At what thickness of a hydrogen-capped film with (110) faces does the ionisation energy of Si (diamond) reach 4.82 eV, to within 0.01 eV? In this example we answer that question with r2SCAN calculations in VASP. Note for beginners: the structures were not relaxed with the same method. That step was done beforehand with PBE. You cannot pick any setting you like, though. A run can be carried out at 5.8, 9.7, 13.6 and 17.4 Å only.

Our first calculation is at 5.8 Å. The result is 5.05 eV. Our first run sat at one end of the range of settings, and the value it gave was too high. The only way forward is towards the other end, so we try 9.7 Å next and obtain 4.88 eV. We moved in the right direction, but not by enough. The next run is further on, at 17.4 Å, and gives 4.80 eV. Because the target sits between the results at 9.7 Å and 17.4 Å, we run at 13.6 Å next. The result is 4.82 eV. This is near enough to 4.82 eV, so we stop after four runs.